The task is to find, among 11 crystals that contain nickel, a crystal whose Debye temperature is 375.12 K to within 10.00 K. Candidates are computed one by one with MACE-MPA-0 in MACE 0.3.16.

From earlier calculations, the candidates have these values of mean nearest-neighbour distance:

```
candidate    structure  mean nearest-neighbour distance (Å)
Co5NiPt2          Immm                               2.5833
Fe3CoNiPt         Amm2                               2.5481
Ni3Pt5            Cmm2                               2.6299
Fe2Co3Ni6Ru         Cm                               2.4996
Fe5Ni4          I4/mmm                               2.5123
Al2CoNi           P2_1                               2.4041
FeNi6Pt           Pmm2                               2.5114
Al4Ni3              Cm                               2.4457
NiO               R-3m                               2.1246
NiAuBi2          P-3m1                               2.7608
Al4NiCu           C2/m                               2.5975
```

We choose with a rule drawn from earlier results for crystals that contain nickel: a larger mean nearest-neighbour distance mostly means a lower Debye temperature.

The first candidate is Al4Ni3, with a Debye temperature of 444.52 K. The value exceeds the target, so we turn to a crystal with a larger mean nearest-neighbour distance. For Fe3CoNiPt, at 2.5481 Å, the result is 368.96 K. This result is within the tolerance of the target value, so the search stops, having needed two runs.